Here's a search through 11 crystals that contain barium for a density of 6.57 g/cm³ (tolerance 0.09 g/cm³). Each density is a PBE+D3(BJ) calculation in CP2K, done one candidate at a time.

For each candidate, the mean atomic mass is already available:

| candidate | mean atomic mass (u) |
|---|---|
| BaCl2 (Pnma) | 69.41 |
| BaIF (P4/nmm) | 94.41 |
| BaBiBrO2 (I4mm) | 91.64 |
| BaPbIClF2 (Pm) | 90.81 |
| BaMg2Sb2 (P-3m1) | 85.89 |
| BaSnNCl (R3m) | 76.37 |
| BaSr2Sn3O9 (P-3m1) | 54.18 |
| BaSn3 (P6_3/mmc) | 123.37 |
| Ba2CaPbO (P4/mmm) | 107.59 |
| BaAlGa (P-6m2) | 78.01 |
| Ba2ZnBi2 (Ibam) | 151.60 |

Among crystals that contain barium, the earlier data show mean atomic mass and density mostly rising together: a higher mean atomic mass usually means a higher density. The choice of candidates follows that. BaMg2Sb2 comes first, at 4.43 g/cm³. The value falls short, so the search moves to a higher mean atomic mass. Ba2ZnBi2, with 151.60 u, comes out at 6.64 g/cm³. Ba2ZnBi2 comes out at 6.64 g/cm³, which is close enough to 6.57 g/cm³. The search took two runs.